I looked for the share of Ga replaced by Al that gives Ga4Bi2SbP (I-42m) a lattice parameter c of 12.135 Å, allowing 0.001 Å either way. The calculations use PBEsol in VASP. The available runs cover 0, 25, 50, 75 and 100 % and nothing in between.

My first calculation is at 0 %. It gives 12.117 Å. My first run used a setting at one end of the available range, and the value came out too low. That left only the settings on one side. I ran 50 % next, and it gave 12.135 Å. This lies close enough to the target of 12.135 Å, and I stopped after two runs.